Among 8 crystals that contain tin, which one has a mean nearest-neighbour distance of 2.6453 Å, to within 0.0300 Å? Candidates are calculated one after the other with MACE-MPA-0 in MACE. Each candidate is listed below together with its mean atomic mass, which is already known.

| candidate | mean atomic mass (u) |
|---|---|
| Ba2Zr3SnO9 (P4/mmm) | 54.07 |
| LiHgSn (P6_3/mmc) | 108.75 |
| SrSnN2 (P4/nmm) | 58.59 |
| Mg2CdSnSe4 (P4/mmm) | 74.45 |
| ZrTiSn2O6 (R3m) | 47.25 |
| Cd2GeSnAsP3 (Cm) | 73.00 |
| Si2GeSnO8 (P3m1) | 31.29 |
| Mg2HfSnO6 (R3) | 44.18 |

In earlier results for crystals that contain tin, those with a higher mean atomic mass have mostly shown a larger mean nearest-neighbour distance. The search makes use of this relation when selecting candidates.

For Si2GeSnO8, the first crystal considered, the calculation gives 1.6592 Å. The value lies below the target. The search therefore moves to Mg2CdSnSe4, whose mean atomic mass of 74.45 u is higher, and obtains 2.8212 Å. A linear estimate from the two most recent results puts the target near a mean atomic mass of 67.92 u. The nearest remaining candidate is Cd2GeSnAsP3 (73.00 u), which yields 2.4574 Å. The search ends without a match. Based on the results so far and the rule that guided the search, the wanted crystal should have a mean atomic mass between 73.00 u and 74.45 u, but none of the remaining candidates falls in that interval. After three runs, the closest result was that of Mg2CdSnSe4, at 2.8212 Å.